Which biaxial strain in the (010) plane brings the volume per atom of W3MoS8 (Imm2) to 17.364 Å³, within 0.050 Å³? Calculations with PBE+D3(BJ) in VASP 6.6.1 can answer this. Calculations can only be run at the following settings: -1.6, -0.8, 0, +0.8 and +1.6 %.

At +0.8 %, the calculation gives 17.612 Å³. At this point the result is too high. It is known that stretching a crystal usually gives it more volume, so the search moves to 0 %. This gives 17.377 Å³. This meets the target within the tolerance. The search is complete after two runs.